The question is which share of Te replaced by S gives Ga2Tl2Te3Se (Pma2) a band gap of 0.99 eV, within 0.02 eV. Runs at several settings with HSE06 in VASP answer it. The structures used here come from an earlier relaxation with PBEsol. For reference, the available settings are 0, 33.3, 66.7, 83.3 and 100 %, and no others.

At 0 %, the first calculation yields 0.66 eV. Since the first run already used the outermost setting and fell short, only one side of the range is left to try. With 66.7 %, the value comes out at 0.86 eV. The target is still ahead in the same direction. A run at 83.3 % gives 0.99 eV. This falls within the tolerance, so the search is complete.